**Ge2SnN4 (Imma): setting the minimum direct gap by varying the biaxial strain in the (001) plane**

The question is at which biaxial strain in the (001) plane the minimum direct gap of Ge2SnN4 (Imma) reaches 1.519 eV, within 0.040 eV. This is answered by calculations with HSE06@PBE in GPAW. Geometries were taken from a previous relaxation with PBEsol. Only a fixed set of settings can be used for the runs, namely -2, -1, 0, +1 and +2 %.

The initial run was done at 0 % and yields 1.865 eV.
This is too high, and from one run the direction to go is not known, so a second run is made at +1 %. It gives 1.687 eV.
From a straight line through the two most recent results, the target should be met near +1.9 %. The run was made at +2 %, the nearest possible setting, giving 1.525 eV.
That lies within the tolerance, and no further runs were needed.

All runs described above are listed below in the order in which they were carried out.

| strain (%) | minimum direct gap (eV) |
|---|---|
| 0 | 1.865 |
| 1 | 1.687 |
| 2 | 1.525 |